Target: a density of 5.48 g/cm³ ± 0.01 g/cm³ for WMoO6 (P2_1/m). Parameter varied: biaxial strain in the (001) plane. Method: PET-MAD-S 1.6, UPET 0.3.1. Calculations can be carried out at the following settings only: 0, +1, +2 and +3 %.

An initial run at 0 % returns 5.54 g/cm³. At this stage the result is too high, and stretching a crystal usually lowers its density. Setting +2 % is therefore run next. It gives 5.42 g/cm³. Estimate (straight line through the last two runs): about +1.0 %. Next run at +1 %, nearest available. Result: 5.48 g/cm³. The value is within the tolerance, which ends the search after three runs.

The runs described above are listed below in the order in which they were carried out.

| strain (%) | density (g/cm³) |
|---|---|
| 0 | 5.54 |
| 2 | 5.42 |
| 1 | 5.48 |